I wanted to find the strain along [11-20] under uniaxial stress at which MgZnO2 (P3m1) had a volume per atom of 11.897 Å³, to within 0.007 Å³, and ran PBEsol calculations in SIESTA 5.4.2 to find it. I was limited to runs at -3, -1.5, 0, +1.5 and +3 %, so no intermediate settings were tried.

The first run, at -3 %, gave 11.837 Å³.
The result so far was too low, and stretching a crystal usually gives it more volume. That pointed to -1.5 % as the next setting, which gave 11.882 Å³.
Right direction, not far enough. The next run, further along at 0 %, gave 11.919 Å³.
The target of 11.897 Å³ could not be reached with the available settings. It sat between the results for the adjacent settings -1.5 % and 0 %, neither of which was within the tolerance. -1.5 % was the closer one, at 11.882 Å³, and linear interpolation suggested about -0.9 %.